**Screening crystals of four elements for a target maximum zone-centre phonon frequency without LO shift**

Calculations with MACE-MPA-0 in MACE were run on one candidate at a time to find which of 10 crystals of four elements had a maximum zone-centre phonon frequency without LO shift of 493.39 cm⁻¹, within 20.00 cm⁻¹. Values of volume per atom for each candidate, taken from earlier calculations, were as follows.

| candidate | volume per atom (Å³) |
|---|---|
| AlGa7Sb6N2 (R3m) | 25.08 |
| TiNb2WC4 (P3m1) | 12.72 |
| Al4FeHgS8 (F-43m) | 19.04 |
| Zn2SnTe2Se (Cm) | 31.38 |
| Cs2NbSbO6 (P4/mmm) | 14.62 |
| CoNi2PtRu4 (P4/mmm) | 13.06 |
| Zr2HfGe3O9 (P-3m1) | 14.79 |
| ZnCdTeSe (P3m1) | 29.89 |
| Be3InSb2P (P-6m2) | 19.83 |
| ScAl2GaSe6 (R3) | 22.04 |

Candidates were picked using a trend seen in earlier results for crystals of four elements, where those with a larger volume per atom mostly showed a lower maximum zone-centre phonon frequency without LO shift. The first candidate was ScAl2GaSe6, with a maximum zone-centre phonon frequency without LO shift of 269.52 cm⁻¹. Since the last result fell short of the target, Cs2NbSbO6 was tried next, as its volume per atom of 14.62 Å³ was smaller. It gave 585.61 cm⁻¹. A straight line through the last two results put the target at a volume per atom of about 16.78 Å³. Of the remaining candidates, Zr2HfGe3O9 came nearest, with 14.79 Å³, and it gave 877.15 cm⁻¹. Against the rule of thumb, the value for Zr2HfGe3O9 lay further from the target, so volume per atom was not all that counted. More candidates followed. To bring the value down toward the target, Be3InSb2P was taken next for its larger volume per atom of 19.83 Å³. The result was 494.88 cm⁻¹. This crystal was accepted as the one sought, which ended the search.